# The lattice parameter c of Al6P5N (P31m) as a function of share of Al replaced by B

At which share of Al replaced by B does Al6P5N (P31m) reach a lattice parameter c of 5.33 Å, within 0.05 Å? We answer this with PBE calculations in VASP. Any run has to use one of 0, 33.3, 66.7, 83.3 and 100 %.

A first run at 0 % returns 6.13 Å. Since the opening run used a limiting setting and its value was too high, only one side is left to try. Running 66.7 % next gives 5.47 Å. Linearly, the last two runs point to about 81 %. Running at 83.3 %, the nearest available, yields 5.34 Å. That is close enough to the target of 5.33 Å, and the search stops here.

For reference, all runs appear in the following table in order of execution.

| share replaced (%) | c (Å) |
|---|---|
| 0 | 6.13 |
| 66.7 | 5.47 |
| 83.3 | 5.34 |